Using G0W0@LDA in ABINIT, we look for the biaxial strain in the (001) plane at which MgO (rock salt) reaches a band gap of 7.306 eV, allowing 0.020 eV either way. We relaxed the structures with PBE first and then ran the calculations on them. Runs can only be done at the following settings: -2.4, -1.6, -0.8 and 0 %.

Starting at −1.6 %, we get 7.402 eV.

The value is too high, but one run does not show the direction. We try 0 % next and get 7.190 eV.

From a straight line through the last two points, the target should be at roughly −0.88 %. At −0.8 %, the nearest setting, we get 7.298 eV.

That lands within the tolerance, so we are done after three runs.

Here are all the runs described above, in the order we did them:

```
strain (%),band gap (eV)
-1.6,7.402
0,7.190
-0.8,7.298
```